Runs with r2SCAN in VASP determine at which strain along [001] under uniaxial stress the volume per atom of InCuTe2 (I-42d) comes to 30.14 Å³, within 0.01 Å³. Results can be obtained for -2.25, -1.5, -0.75 and 0 %, but not for intermediate or other settings.

The first run, at 0 %, gives 30.31 Å³. The current value is too high, and stretching a crystal usually gives it more volume. The search therefore moves to -0.75 %, which yields 30.25 Å³.

The last two runs, joined by a straight line, point to about -2.13 %. The nearest setting, -2.25 %, gives 30.14 Å³. This satisfies the target within tolerance, and the search ends.